## Tuning the mean nearest-neighbour distance of Mg2Ge (antifluorite) through the share of Ge replaced by Sn

The aim of this part of the work was to locate the share of Ge replaced by Sn for which the mean nearest-neighbour distance of Mg2Ge (antifluorite) equals 2.823 Å within a tolerance of 0.006 Å. The calculations were carried out with PBEsol in VASP. Since runs are possible only at 0, 25, 50, 75 and 100 %, the answer is restricted to these values.

An initial calculation at 100 % yields 2.919 Å.

With the first run at the edge of the range giving too high a value, the search could continue in one direction only, and the run at 75 % then gave 2.839 Å.

The direction of the last step was correct, but its size was insufficient. A run further along, at 50 %, gives 2.811 Å.

No available setting reached the target of 2.823 Å within the tolerance. Although it lies between the results for the adjacent settings 50 % and 75 %, both miss it, with 50 % coming closest at 2.811 Å. A straight line between the two results would reach the target at about 61 %.